## Search among crystals of four elements for a target mean nearest-neighbour distance

Among 8 crystals of four elements, we look for one with a mean nearest-neighbour distance of 2.127 Å within 0.020 Å. The mean nearest-neighbour distance is calculated for one candidate at a time with PET-OMat-S in UPET 0.3.1.

The table gives the known mean atomic mass for every candidate.

| candidate | structure | mean atomic mass (u) |
|---|---|---|
| Ti2AlCo4Ag | Cmmm | 58.29 |
| Co2PdIrGe2 | P-6m2 | 93.63 |
| CdHgSeS | R3m | 106.01 |
| Li2MnCoAs2 | P-4m2 | 46.27 |
| Ti2Si3Sn2C3 | P3m1 | 45.34 |
| GaIn4Sb3P2 | R3m | 95.62 |
| Ca2VBiO6 | I4/m | 43.61 |
| Ba3ZrTi2O9 | Cmm2 | 49.53 |

Earlier results for crystals of four elements show that those with a higher mean atomic mass mostly have a larger mean nearest-neighbour distance. This guides the choice among the candidates.

The first calculation, for GaIn4Sb3P2, gives 2.652 Å. This result is too high, so the next candidate should have a lower mean atomic mass. It is Ca2VBiO6, with a mean atomic mass of 43.61 u, and gives 2.058 Å. A straight line through the last two results puts the target at a mean atomic mass of about 49.65 u. Of the remaining candidates, Ba3ZrTi2O9 comes nearest, with 49.53 u. It gives 2.130 Å. The result agrees with the target of 2.127 Å within the tolerance. This crystal is the one looked for.